The aim was to find which of 9 films that contain lanthanum has a band gap of 1.319 eV to within 0.100 eV. Candidates were calculated one after another with the unnamed plane-wave code at the r2SCAN+rVV10 level. The mean nearest-neighbour distance of each candidate, as known from earlier calculations, is listed in the following table.

```
candidate      crystal structure    film  mean nearest-neighbour distance (Å)
LaNiBi(110)         half-Heusler   4.7 Å                                2.495
LaY3O6(11-20)               P3m1   7.4 Å                                2.198
LaZnPO(100)               P4/nmm  12.0 Å                                2.348
KLaTiO4(100)              P4/nmm   7.6 Å                                2.089
KLaTi2O6(100)              I-42m   5.5 Å                                1.970
La2Ni2Sn(100)             P4/mbm   3.7 Å                                2.505
LaTaO4(010)                 P2/c  17.0 Å                                1.986
LaI(11-20)             NiAs type   6.0 Å                                3.281
LaY4N5(11-20)               R-3m   5.3 Å                                2.331
```

Earlier results for films that contain lanthanum show that those with a larger mean nearest-neighbour distance mostly have a smaller band gap. This trend was used to guide the choice of candidates.

Initially, KLaTiO4(100) was calculated, and its band gap was found to be 3.390 eV. A crystal with a larger mean nearest-neighbour distance was required, since the result was too high. For La2Ni2Sn(100), with 2.505 Å, the calculation yielded 0.000 eV. According to a linear estimate, the target corresponded to a mean nearest-neighbour distance of about 2.343 Å. The next candidate was LaZnPO(100) (2.348 Å), which gave 1.387 eV. This crystal matches the target of 1.319 eV within the tolerance and was accordingly taken as the result of the search.